Target: a density of 5.250 g/cm³ for Y2Te2O (P-6m2), within 0.008 g/cm³. The strain along [0001] under uniaxial stress is varied in PBE runs with CP2K. Calculations can be done at -2, -1, 0, +1 and +2 % and at no other settings.

The search starts at +1 %, which gives 5.292 g/cm³.
The current result is too high. This points to +2 %, because stretching a crystal usually lowers its density, and the run at +2 % gives 5.251 g/cm³.
The target, 5.250 g/cm³, is reached within tolerance, so the search ends here after two runs.